Finding the share of Se replaced by S that gives W3TeSe5 (single layer) its target lattice parameter b

For W3TeSe5 (single layer), we are looking for the share of Se replaced by S that gives a lattice parameter b of 17.55 Å within 0.04 Å. Each run is a MACE-MPA-0 calculation in MACE. Runs are only possible at 0, 40, 60, 80 and 100 %.

Starting from 40 %, we get 17.27 Å.

That is too low, and one run doesn't tell us which way to go, so we tried 0 % next. It gives 17.54 Å. With that inside the tolerance, we can stop. The search used two runs altogether.